Task: find the strain along [111] under uniaxial stress at which the band gap of Si3SnC4 (P-43m) reaches 1.642 eV, within 0.009 eV. Calculations with LDA in FLEUR answer this. The answer must come from runs at -3.6, -2.4, -1.2 and 0 %, since these are the only settings that can be computed.

The search begins at 0 %, with a result of 1.747 eV. The first run already used a setting at the end of the range, and its value came out too high. That leaves only the settings on one side of it, so the next run uses −2.4 %. It gives 1.644 eV. This is close enough to 1.642 eV. The search is complete.